Search over biaxial strain in the (0001) plane for a target in-plane stress of Cu5Au3Sb8 (P-3m1)

The aim is to find the biaxial strain in the (0001) plane at which Cu5Au3Sb8 (P-3m1) has an in-plane stress of 2.966 GPa, within 0.300 GPa. Each run is an r2SCAN calculation in VASP. No settings other than -2, -1, +1 and +2 % can be run.

A first calculation at −2 % yields −2.869 GPa. The current value is too low. Since more stretching needs more tensile stress, the next run uses −1 %, which gives −1.429 GPa.

A straight line through the last two runs reaches the target at about +2.1 %. The nearest available setting is +2 %, which gives 2.811 GPa. This is within the tolerance, and the search ends after three runs.